This section concerns the strain along [001] under uniaxial stress needed for the volume per atom of TaVWN3 (Amm2) to reach 9.633 Å³, within a tolerance of 0.010 Å³. I ran PBEsol calculations in CP2K 2026.2 at successive settings. Calculations can be carried out only at the following settings: -2.4, -1.2, 0, +1.2 and +2.4 %.

I started the search at -2.4 %, which gave 9.566 Å³.

The value obtained so far was too low. Since stretching a crystal usually gives it more volume, I chose -1.2 % as the next setting, which gave 9.633 Å³.

This is close enough to 9.633 Å³ to fall within the tolerance, so no further runs were needed.